The question is which of these 9 crystals that contain carbon has a density of 11.487 g/cm³, within 0.300 g/cm³. The density is calculated with SCAN in VASP, one candidate at a time.

Here is the mean atomic mass for all candidates, which was known beforehand.

| candidate | structure | mean atomic mass (u) |
|---|---|---|
| HfNbCN | P4/mmm | 74.4 |
| TaNbC | P3m1 | 95.3 |
| CaMgC4 | Cmmm | 18.7 |
| Si2SnC3 | I-4m2 | 35.2 |
| ZrHf5C6 | C2/m | 88.0 |
| TaNbCN | Pmm2 | 75.0 |
| TaC | P6_3/mmc | 96.5 |
| ZrSiC2 | P6_3mc | 35.8 |
| Sn5C | P3m1 | 100.9 |

In earlier results for crystals that contain carbon, the mean atomic mass and the density mostly rise together. A higher mean atomic mass therefore points to a higher density, and that guides the choice.

For HfNbCN, the first candidate, the result is 10.919 g/cm³. To bring the value up, the next candidate has a higher mean atomic mass: TaNbCN (75.0 u). The result is 11.156 g/cm³. The last result lies below the target. Going to a higher mean atomic mass, the choice is ZrHf5C6 with 88.0 u, giving 11.786 g/cm³. With this result inside the tolerance, the search is complete after three runs.